Our question is simple to state: what biaxial strain in the (0001) plane brings the minimum direct gap of Mg3ZnSi2O8 (R-3m) to 4.93 eV, to within 0.03 eV? Calculations with HSE06@PBE in GPAW will tell us. Before these calculations, the crystal structures had been relaxed with a different method, PBE. Runs are available at 0, +0.8, +1.6 and +2.4 % and at no other settings.

We start at 0 % and get 5.47 eV.

The value from the first run, made at the end of the range, is too high. The remaining settings all lie on one side, so +0.8 % comes next. It yields 5.30 eV.

The straight line through our last two points crosses the target near +2.54 %. Running at +2.4 %, the closest setting, gives 4.93 eV.

We are now close enough to the target of 4.93 eV, and the search is complete after three runs.

For reference, here are all the runs from this section, in the order they were carried out.

```
strain (%)  minimum direct gap (eV)
0                              5.47
0.8                            5.30
2.4                            4.93
```